The aim is to find the share of Zn replaced by Mg at which the band gap of ZnSiN2 (R3m) reaches 1.0 eV, to within 0.1 eV. Calculations with PBE+D3(BJ) in the unnamed plane-wave code are used for this. No settings other than 0, 33.3, 66.7 and 100 % are available for calculation.

The search starts at 66.7 %, which gives 1.3 eV.

Too high, but a single run cannot show which way to go. A second run at 33.3 % gives 1.0 eV.

This is within the tolerance, so the search ends.